Y3NbO7 (Cmmm): lattice parameter b against pressure

This search varies the pressure for Y3NbO7 (Cmmm). The target is a lattice parameter b of 10.34 Å, give or take 0.02 Å. The calculations use PBE in VASP 6.6.1. Calculations can be done for 0, 5, 10 and 20 GPa and for no other setting.

First run: at 0 GPa, the value is 10.60 Å.

The current value is too high. The next setting follows from physics, because pressure usually shortens the lattice parameters. We choose 5 GPa. It yields 10.47 Å.

Drawing a straight line through the last two results gives about 10.0 GPa. The nearest setting we can use is 10 GPa. There the value is 10.35 Å.

This is within the tolerance of the target, 10.34 Å. The search ends here, after three runs.

The runs appear below in the order in which they were carried out.

```
pressure (GPa)	b (Å)
0	10.60
5	10.47
10	10.35
```